Finding the right ionisation energy among films with (100) faces

To find which of 10 films with (100) faces reached an ionisation energy of 7.2 eV, within 0.1 eV, candidates were calculated singly with PBE in VASP 6.6.1. Previous calculations supplied the starting point, namely the band gap of each candidate, listed here.

```
candidate         crystal structure                    film  band gap (eV)
LuInO3(100)                    C2/m                   5.8 Å          2.233
AlGaO3(100)                    C2/m                   6.0 Å          3.052
Ga4SbAsP2(100)                    –  8 Å, Sb at the surface          1.392
Ga3In2P5(100)                  Imm2                   4.0 Å          1.855
SnPb4Te4Se(100)                Imm2                   9.1 Å          0.674
Al6Ga4As5P5(100)                  –   8 Å, P at the surface          1.261
BaSn2PbO6(100)                I-42m                   8.8 Å          1.028
MgZn2SeS2(100)                I-4m2                   8.0 Å          2.300
Cs2Se3(100)                  Cmc2_1                   4.1 Å          1.422
Y2Si3N4O3(100)              P-42_1m                   7.6 Å          1.403
```

Earlier results for films with (100) faces showed that those with a larger band gap mostly had a higher ionisation energy, and this guided the choice.

The calculation for Al6Ga4As5P5(100), the first candidate, gave 5.4 eV.

Since the value was below the target, AlGaO3(100) was tried next, with a larger band gap of 3.052 eV. The result was 7.2 eV.

That was close enough to 7.2 eV, so this crystal was the one the search had been looking for. It took two runs.